# Search for the strain along [1-100] under uniaxial stress that gives Zr2SN2 (P6_3/mmc) the wanted density

Using the unnamed code with r2SCAN, a series of runs for Zr2SN2 (P6_3/mmc) was made to locate the strain along [1-100] under uniaxial stress that gives a density of 5.552 g/cm³ to within 0.006 g/cm³. Runs are restricted to -3, -1.5, 0, +1.5 and +3 %.

At 0 %, the initial value is 5.523 g/cm³. Given that stretching a crystal usually lowers its density, and that the value so far is too low, the next setting is -1.5 %. It gives 5.551 g/cm³. With this value inside the tolerance, the search is complete.